For Ca2PI (R-3m), the pressure is changed until the lattice parameter c is 21.51 Å, within 0.08 Å. All runs are done with PET-OMat-S in UPET. Only the values 0, 2, 4 and 8 GPa can be sampled in the calculations.

The first run, at 0 GPa, gives 22.43 Å. The last value was too high. It is known that pressure usually shortens the lattice parameters. This points to 4 GPa as the next setting. The run gave 21.48 Å. This is within the tolerance of the target. The search ends here. Interpolation between the runs gives about 3.87 GPa for a value of exactly 21.51 Å.